## Determination of the thickness of a film with (100) faces at which AlGa (Cmmm) attains a specified work function

The task is to find the thickness of a film with (100) faces at which AlGa (Cmmm) has a work function of 4.33 eV, to within 0.01 eV. The answer is sought through PBEsol calculations in GPAW 26.7.0. Only the settings 6.1, 10.1, 14.2 and 18.2 Å may be used for the runs.

A first run at 14.2 Å gives 4.25 eV. This is too low, and a single run cannot show which way to move, so a second run is made at 18.2 Å. It gives 4.21 eV. Since the last step made matters worse, the setting is moved the other way, to 6.1 Å, where the result is 4.47 eV. The target lies between the results at 6.1 Å and 14.2 Å, so the next run is at 10.1 Å, between them. It gives 4.32 eV. This falls within the tolerance of the target, so the search ends.

Table of runs, in order of execution:

| thickness (Å) | work function (eV) |
|---|---|
| 14.2 | 4.25 |
| 18.2 | 4.21 |
| 6.1 | 4.47 |
| 10.1 | 4.32 |